### WB (I4_1/amd): setting the density by means of strain along [001] under uniaxial stress

At which strain along [001] under uniaxial stress does WB (I4_1/amd) attain a density of 15.85 g/cm³, within a tolerance of 0.02 g/cm³? Calculations with r2SCAN in VASP are used to answer this. Calculations are available only at the following settings: -4.5, -3, -1.5 and 0 %.

The search begins at 0 %, where the result is 15.59 g/cm³. With the value too low, the relation that stretching a crystal usually lowers its density determines the side on which to continue. The run at -3 % returns 15.79 g/cm³. A straight line through the last two runs reaches the target at about -3.9 %. The nearest available setting is -4.5 %, which gives 15.89 g/cm³. The target of 15.85 g/cm³ lies between the results for -4.5 % and -3 %, which are neighbouring settings, but neither result is within the tolerance. The closer of the two is -4.5 %, with 15.89 g/cm³. Linear interpolation between the two results places the target at about -3.9 %.

The runs described above are listed below in the order in which they were performed.

| strain (%) | density (g/cm³) |
|---|---|
| 0 | 15.59 |
| -3 | 15.79 |
| -4.5 | 15.89 |